How the strain along [010] under uniaxial stress sets the volume per atom of Al2Ga2AsP3 (Fmm2)

Our target is a volume per atom of 21.332 Å³ for Al2Ga2AsP3 (Fmm2), within 0.010 Å³, and the setting to vary is the strain along [010] under uniaxial stress. Each run is a SevenNet-l3i5 calculation in SevenNet 0.13.0. Only certain settings are open to the calculations here, namely -1, 0, +1 and +2 %.

We begin at 0 %, which yields 21.431 Å³.

Because stretching a crystal usually gives it more volume, a value that is too high points towards -1 %. Running that setting yields 21.336 Å³.

This falls within the tolerance of the target, and the search ends after two runs.